At which biaxial strain in the (0001) plane does the band gap of Al2O3 (R-3c) reach 5.74 eV, within 0.03 eV? Calculations with RPBE in GPAW answer this. Only the settings -0.75, 0, +0.75 and +1.5 % are available for runs.

The first run, at 0 %, gives 5.59 eV. The value is too low. A single run gives no direction, so we try +1.5 %. The result is 5.16 eV.

A linear estimate from the last two runs points to about -0.52 %. We run the closest setting, -0.75 %, and get 5.73 eV. This is close enough to the target of 5.74 eV. The search stops here.